### Finding the biaxial strain in the (110) plane that gives WO3 (ReO3 type) a chosen mean nearest-neighbour distance

Which biaxial strain in the (110) plane gives WO3 (ReO3 type) a mean nearest-neighbour distance of 1.940 Å, within 0.001 Å? This is found by calculation, with SevenNet-0 in SevenNet. Runs are possible only at -0.75, 0, +0.75 and +1.5 %.

A first run is made at 0 %. It gives 1.931 Å.
The value so far is too low. Since stretching a crystal usually moves its atoms apart, the next setting is +0.75 %, on the side this points to. It gives 1.935 Å.
On a linear estimate the target lies at about +1.69 %. The nearest setting that can be used is +1.5 %. It gives 1.940 Å.
The result is within the tolerance. The search is complete after three runs.